To find the strain along [111] under uniaxial stress that brings the Fermi velocity of CoSi2 (fluorite) to 7.14 ×10⁵ m/s (within 0.01 ×10⁵ m/s), I ran a series of rVV10 calculations with VASP. The choice is limited to -3, -2, -1 and 0 %, so any answer has to be one of those.

I started at 0 %, which gives 7.22 ×10⁵ m/s.

Too high on the first try, and that try was already at one end of the range. So the remaining candidates all lie on one side, and the next run uses -1 %, giving 7.20 ×10⁵ m/s.

Moving on in the same direction, to -2 %, gives 7.16 ×10⁵ m/s.

That step went the right way but not far enough, so the next run is further on, at -3 %. It gives 7.09 ×10⁵ m/s.

Between -3 % and -2 % the result passes through 7.14 ×10⁵ m/s, yet both land outside the tolerance. There is no setting in between to try. Of the two, -2 % comes closer, giving 7.16 ×10⁵ m/s. Interpolating linearly, the target would be reached at roughly -2.3 %.

To keep things easy to follow, all runs are collected below in the order they were done.

```
strain (%)	mean Fermi velocity (×10⁵ m/s)
0	7.22
-1	7.20
-2	7.16
-3	7.09
```